Among 10 crystals of space group I-42m, which one reaches an effective hole mass of 1.2 mₑ, within 0.1 mₑ? Calculations with r2SCAN in the unnamed code go through them one at a time.

For every candidate, earlier calculations provide the band gap, listed below.

| candidate | band gap (eV) |
|---|---|
| LaAl2BiO6 | 3.0 |
| Li3PS4 | 3.3 |
| Mg2AlAuTe4 | 1.7 |
| Zn2AlAuTe4 | 1.2 |
| Cu2AgPSe4 | 0.5 |
| Mg2AlAgTe4 | 2.3 |
| Zn2GaAgS4 | 2.0 |
| GaCd2CuS4 | 1.0 |
| BaZr2PbO6 | 3.8 |
| Mg2AlCuTe4 | 1.9 |

Previous results for crystals of space group I-42m point to a simple pattern. Where the band gap is larger, the effective hole mass is mostly larger as well, and the search follows that.

Candidate one is GaCd2CuS4, and it gives 0.6 mₑ. Below target. Next is Zn2GaAgS4, chosen for its larger band gap (2.0 eV), and it gives 0.6 mₑ. Too low, so the next pick has a larger band gap. That is Li3PS4, at 3.3 eV, and it comes out at 1.4 mₑ. A straight line through the last two results puts the target at a band gap of about 3.0 eV. Of the crystals left, LaAl2BiO6 comes nearest, at 3.0 eV, and gives 1.2 mₑ. This crystal fits the target, and the search ends here.